Finding the shear strain between [11-20] and [0001] that gives TiTaSi2 (P-6m2) the desired mean nearest-neighbour distance

The aim here is to find the shear strain between [11-20] and [0001] at which the mean nearest-neighbour distance of TiTaSi2 (P-6m2) reaches 2.626 Å within 0.002 Å, using PBEsol calculations in GPAW. Runs are available at 0, +1.12, +2.25 and +3.38 % and at no other settings, which means the setting in question can only be one of these.

The search begins at +1.12 %, where the result is 2.638 Å. Being too high, this value calls for a second run to settle the direction, made at +3.38 % and giving 2.613 Å. From a straight line through the last two runs, the target should be reached at about +2.2 %. The next run is therefore made at +2.25 %, the nearest setting available, and gives 2.625 Å. That is close enough to 2.626 Å to fall within the tolerance, and no further runs were needed.

The following table gathers these runs, ordered as they were performed.

| strain (%) | mean nearest-neighbour distance (Å) |
|---|---|
| 1.12 | 2.638 |
| 3.38 | 2.613 |
| 2.25 | 2.625 |